The target is a band gap of 0.294 eV, within 0.040 eV. There are 9 crystals that contain arsenic to choose from. Each is calculated in turn with revPBE+D3(BJ) in GPAW 26.7.0. The volume per atom of every candidate is known from earlier calculations. We list them below.

| candidate | structure | volume per atom (Å³) |
|---|---|---|
| In2AsP | P-4m2 | 26.53 |
| GaAs | rock salt | 18.49 |
| GaIn3AsN3 | Amm2 | 17.30 |
| ZnSnAsP | Pmm2 | 23.33 |
| InAs | rock salt | 22.26 |
| AlInSbAs | Pmm2 | 28.01 |
| Al2GaAs3 | P3m1 | 22.59 |
| Ga2AsN | P3m1 | 16.93 |
| Ga2AsP | Pmn2_1 | 21.56 |

Among crystals that contain arsenic, a larger volume per atom mostly goes with a larger band gap. This follows from earlier results and guides the search.

1. The first candidate is AlInSbAs. Its band gap comes out at 0.369 eV.
2. Since the value is too high, we move to a smaller volume per atom. The candidate is In2AsP (26.53 Å³), which gives 0.288 eV.

The value fits the target within the tolerance. The search ends after two runs.